The aim is to find which of 8 crystals of space group P-3m1 has a density of states near the Fermi level of 0.29 states/eV per atom, within 0.01 states/eV per atom. The density of states near the Fermi level is calculated for one candidate at a time with HISS in the unnamed code. Below, the table lists the mean atomic mass of each candidate, which is already known.

```
candidate  mean atomic mass (u)
La3Sb2S                  115.39
Ti3PO2                    34.43
Ti3AsO2                   41.75
Ti3NO2                    31.60
Sc3Sb2S                   68.41
Ti3SbO2                   49.56
Lu3Sb2S                  133.41
Y3Sb2S                    90.38
```

Earlier results for crystals of space group P-3m1 show that those with a higher mean atomic mass mostly have a lower density of states near the Fermi level. This was used to guide the choice of the next candidate.

The first calculation, for Lu3Sb2S, gives 0.23 states/eV per atom.

This is too low, so a crystal with a lower mean atomic mass is next: La3Sb2S, whose mean atomic mass is 115.39 u. It gives 0.30 states/eV per atom.

This crystal meets the target within the tolerance, which ended the search after two runs.